**Step by step: matching a target effective hole mass among crystals that contain germanium**

Which of these 8 crystals that contain germanium has an effective hole mass of 1.9 mₑ, to within 0.1 mₑ? To find out, we calculate the effective hole mass for one candidate at a time, using PBE in VASP.

The table below lists the band gap of each candidate, known from earlier calculations.

| candidate | structure | band gap (eV) |
|---|---|---|
| HfGeO4 | P2_1/c | 2.4 |
| TiGeO4 | P-42_1m | 1.5 |
| SrCaGe | Pnma | 0.5 |
| Si2GeSnO8 | Pm | 2.0 |
| Si3Ge | P-4m2 | 0.4 |
| Al4SiGeS10 | Pmn2_1 | 2.0 |
| Si9Ge | I-4m2 | 0.5 |
| Mg2GeSnO6 | Cc | 2.0 |

Among crystals that contain germanium, a larger band gap mostly goes together with a larger effective hole mass, as earlier results show. This gives us a useful hint for choosing the next candidate.

1. First we take Si3Ge, for which the effective hole mass is 0.2 mₑ.
2. Too low. So the next pick has a larger band gap. Si2GeSnO8, with 2.0 eV, gives 1.5 mₑ.
3. Too low, so next comes HfGeO4 with a larger band gap of 2.4 eV, giving 1.9 mₑ.

Because this result is within the tolerance, this crystal is the one we were looking for.